Here we look for the strain along [0001] under uniaxial stress at which the minimum direct gap of Al3NO3 (R-3m) equals 4.136 eV, within 0.005 eV, based on PBEsol calculations in FLEUR MaX-R8.1. Runs are available only at the following settings: -1, 0, +1 and +2 %.

At 0 %, the starting point, the result is 4.123 eV.

The result falls short of the target. A second run at +1 % is needed to see which way to go, and it gives 4.091 eV.

Wrong direction. Switching to the other side, the run at -1 % gives 4.139 eV.

This is close enough to 4.136 eV, so no further runs are needed.

An interpolation between the runs puts the point of exactly 4.136 eV at about -0.81 %.

The table below lists all of these runs in the order in which they were made.

<table>
<tr><th>strain (%)</th><th>minimum direct gap (eV)</th></tr>
<tr><td>0</td><td>4.123</td></tr>
<tr><td>1</td><td>4.091</td></tr>
<tr><td>-1</td><td>4.139</td></tr>
</table>